Target: a band gap of 2.490 eV, within 0.100 eV, among 11 crystals of three elements. Calculations are r2SCAN in GPAW, one candidate per run. The crystal structures had been relaxed with r2SCAN+D3(BJ) before these calculations.

For each candidate I already have the mean atomic mass:

```
candidate  structure  mean atomic mass (u)
GaBN2           Pmm2                    27
Sn2CS2        I4/mmm                    63
HfSnS4         P-3m1                    71
MoTeSe         P-3m1                   101
Ga2TeSe        P-3m1                    87
WMoTe4        P2_1/m                   132
ZnGe2H6       P2_1/c                    24
ZrSnS4         P-3m1                    56
TaPtSe4        P-3m1                   115
TaSnSe4        P-3m1                   103
TaSnS4          P2/m                    71
```

From what I have seen before for crystals of three elements, the band gap tends to fall as the mean atomic mass rises. I pick candidates on that basis.

I started with MoTeSe and got 0.566 eV. Below target. Next candidate: GaBN2, mean atomic mass 27 u, which is lower. It gives 2.456 eV. Good enough: this crystal meets the target, and it took two runs.